Goal: a lattice parameter c of 4.8734 Å (within 0.0010 Å) for PtTeSe (P3m1), to be reached by adjusting the share of Se replaced by P. All runs used PBE+D3(BJ) in VASP. The runs were limited to 0, 11.11, 16.67 and 25 %. No other settings were possible.

Run 1 was made at 25 % and gave 4.8422 Å.

The first run had used a setting at one end of the range, and its result was too low. Only settings on one side were left, so 11.11 % came next. It gave 4.8739 Å.

This result was close enough to the target of 4.8734 Å, within the tolerance, and the search was finished.